The aim is to identify, among 10 crystals of space group P4/mmm that contain fluorine, one with a formation energy of -1.6197 eV/atom (within 0.0300 eV/atom), calculating candidates one after another with PBE+D3(BJ) in VASP. From earlier calculations, the mean nearest-neighbour distance is already known for every candidate. These values are collected below.

| candidate | mean nearest-neighbour distance (Å) |
|---|---|
| MnPbF6 | 2.0166 |
| K4SrSe2F2 | 2.7646 |
| LiCuF2 | 2.1073 |
| MgPbF6 | 2.0809 |
| KCuF2 | 2.4558 |
| Rb5PF2 | 2.8502 |
| ZnPbF6 | 2.0899 |
| CuAgF2 | 2.3631 |
| NaCuF2 | 2.2513 |
| HgPbF6 | 2.1395 |

In earlier results for crystals of space group P4/mmm that contain fluorine, a larger mean nearest-neighbour distance usually came with a higher formation energy. Candidates were selected with this in mind.

The search opens with MgPbF6, whose formation energy comes out at -2.3045 eV/atom. Below target. Next is KCuF2, chosen for its larger mean nearest-neighbour distance (2.4558 Å), with the result -1.6086 eV/atom. Because this result lies within the tolerance, this crystal is the one sought, identified after two runs.